## Tuning the mean nearest-neighbour distance of Cs2HgBiF6 (Fm-3m) through the pressure

The task was to set the pressure so that Cs2HgBiF6 (Fm-3m) had a mean nearest-neighbour distance of 2.500 Å, within 0.002 Å. Calculations with PBEsol in VASP answered it. Runs were possible only at 0, 1, 2, 3 and 4 GPa.

At 1 GPa, the first run gave 2.486 Å.

We had a value that was too low. The physics was clear: pressure usually brings the atoms closer together. So 0 GPa came next. Its result was 2.500 Å. That met the tolerance. The search was over after two runs.